This search aims to find which of 12 crystals of space group I4mm that contain carbon reaches a maximum zone-centre phonon frequency without LO shift of 681 cm⁻¹, to within 5 cm⁻¹. The calculations use PBEsol in VASP 6.6.1, one crystal after another. The table below gathers the volume per atom of each candidate, taken from earlier calculations.

| candidate | volume per atom (Å³) |
|---|---|
| Ti2NbC2N | 10.1 |
| Zr2NbCN2 | 11.6 |
| MoSiC | 11.4 |
| Hf2NbCN2 | 11.3 |
| HfTaWC3 | 11.0 |
| TaNbVC3 | 10.4 |
| ZrHf2CN2 | 11.8 |
| HfTi2C2N | 10.6 |
| ZrHf2C2N | 12.1 |
| Hf2MoC2N | 11.2 |
| TiTaWC3 | 10.4 |
| Hf2NbC2N | 11.5 |

The choice is guided by a trend seen in earlier results for crystals of space group I4mm that contain carbon: those with a larger volume per atom mostly have a lower maximum zone-centre phonon frequency without LO shift. The search starts with HfTi2C2N, which gives 689 cm⁻¹. That is too high, so the next candidate should have a larger volume per atom: HfTaWC3, with 11.0 Å³. It gives 678 cm⁻¹. That is within the tolerance, so this crystal is the one the search was looking for, found after two runs.